To locate the biaxial strain in the (100) plane that brings the band gap of ZnCdW2O8 (P2) to 2.86 eV (tolerance 0.01 eV), we carried out a series of PBEsol calculations with GPAW 26.7.0. Calculations are available only at the following settings: -1.5, 0, +1.5 and +3 %.

The first setting, +3 %, gives a value of 2.77 eV. The first run used the extreme setting and returned a value that was too low. This left settings on a single side of it, of which 0 % was tried next. The result was 2.84 eV. Drawing a straight line through the two most recent runs gives an estimate of about −0.9 %. The nearest setting available is −1.5 %, which yields 2.86 eV. With the target of 2.86 eV reproduced within the tolerance, the search is complete.